The question is which of 8 crystals that contain oxygen has a mean nearest-neighbour distance of 1.82 Å, within 0.01 Å. We calculate the mean nearest-neighbour distance one candidate at a time, with MACE-MPA-0 in MACE 0.3.16. For every candidate we already have the mean atomic mass, and the table gives it.

| candidate | structure | mean atomic mass (u) |
|---|---|---|
| Hf3SnPb2O9 | P4/mmm | 80.8 |
| LiInO | P4_222 | 45.9 |
| HfTeO4 | Cmmm | 61.7 |
| MgHg3O4 | Pm | 86.3 |
| Mg4ZnO5 | C2/m | 24.3 |
| ScAlO3 | Cc | 24.0 |
| Sr2MgWO6 | Fm-3m | 47.9 |
| Ca2ScTaO6 | I4/m | 40.2 |

For crystals that contain oxygen, earlier results suggest that where the mean atomic mass is higher, the mean nearest-neighbour distance is mostly larger as well. That points us toward the next candidate.

The search begins with MgHg3O4, whose mean nearest-neighbour distance turns out to be 2.14 Å. Too high. The next candidate, Mg4ZnO5, has a lower mean atomic mass of 24.3 u and gives 2.13 Å. We are above the target, so we move to a lower mean atomic mass and take ScAlO3 (24.0 u). The result is 1.82 Å. The search is complete after three runs, since this crystal meets the requirement.